Which of 10 sheets that contain zirconium has an ionisation energy of 7.273 eV, within 0.040 eV? To find out, the ionisation energy is calculated with PBE0@PBE in GPAW for one candidate at a time. Geometries were taken from an earlier relaxation with PBE+D3(BJ). Values of the band gap, known from earlier calculations, are available for all candidates and are gathered below.

```
candidate	form	band gap (eV)
ZrHf2Se6	2 layers	1.8
ZrHfSe2S2	2 layers	2.0
ZrHf3Se4S4	single layer	2.2
ZrHfSeS3	2 layers	2.3
ZrS2	2 layers	2.6
ZrHfS4	single layer	2.7
ZrHf2Se4S2	single layer	2.0
ZrMo2O8	single layer	5.8
Zr3Se2S4	2 layers	2.2
Zr3HfSe8	3 layers	1.7
```

For sheets that contain zirconium, earlier results link a larger band gap to a higher ionisation energy in most cases. The choice of the next candidate follows this rule.

For Zr3HfSe8, the first candidate, the calculation gives 6.293 eV.

Being too low, the value points to a larger band gap. Accordingly, ZrHfS4 (2.7 eV) is calculated next, giving 7.251 eV.

With this result inside the tolerance, the search among the crystals stops here.